Finding the thickness of a film with (100) faces that gives Cs2Se3 (Cmc2_1) a chosen band gap

Question: at which thickness of a film with (100) faces does the band gap of Cs2Se3 (Cmc2_1) reach 1.04 eV, within 0.03 eV? Calculations with PBEsol in CP2K answer it. All calculations use structures relaxed earlier with PBE. The accessible settings are limited to 4.1, 8.1, 12.2 and 16.2 Å.

The first run, at 12.2 Å, gives 0.84 eV.

Too low. With one run the direction is unknown, so a second run is made at 4.1 Å. It gives 1.40 eV.

With the target between the results at 4.1 Å and 12.2 Å, the next setting is 8.1 Å, giving 1.05 eV.

At 8.1 Å the value is 1.05 eV, which meets the target of 1.04 eV. The search took three runs.